# Tuning the volume per atom of Sr2TiRuO6 (I4/m) through the biaxial strain in the (001) plane

Using Quantum ESPRESSO with PBE, we search for the biaxial strain in the (001) plane at which the volume per atom of Sr2TiRuO6 (I4/m) comes to 12.051 Å³ within 0.030 Å³. We can run calculations at -1.2, 0, +1.2 and +2.4 %, and at no other settings.

At 0 %, the starting point, the result is 12.224 Å³. It is well established that stretching a crystal usually gives it more volume. With the current value too high, the sensible next choice is -1.2 %, and it yields 12.042 Å³. That is within the tolerance, so the search stops here.